For H4C9N2O (C2/m), the aim is to find the pressure at which the band gap comes to 1.53 eV within 0.02 eV. Calculations with r2SCAN, carried out in the unnamed plane-wave code, settle the matter. The geometries on which these values rest were obtained earlier by relaxation with r2SCAN+D3(BJ). The calculations, however, can be carried out only at the settings 0, 1, 2 and 4 GPa, and the answer must therefore be sought among these values.

Starting at 1 GPa, one obtains 1.61 eV. Being too high, this calls for a change of setting, but its direction cannot be told from one run. A second run at 2 GPa gives 1.53 eV. This lies within the tolerance, and the search ends here.